For AlCu (R-3m), the biaxial strain in the (0001) plane is sought at which the density comes to 5.614 g/cm³ (within 0.010 g/cm³). The runs use optB88-vdW in CP2K. The accessible settings are limited to -3, -2, -1 and 0 %.

The search starts at 0 %, which gives 5.373 g/cm³. So far the value is too low, and stretching a crystal usually lowers its density. Hence the next run uses -1 %. Result: 5.448 g/cm³. A linear estimate from the last two runs gives about -3.2 %. The next run uses the nearest setting, -3 %, and gives 5.614 g/cm³. The result is close enough to 5.614 g/cm³, and the search is complete after three runs.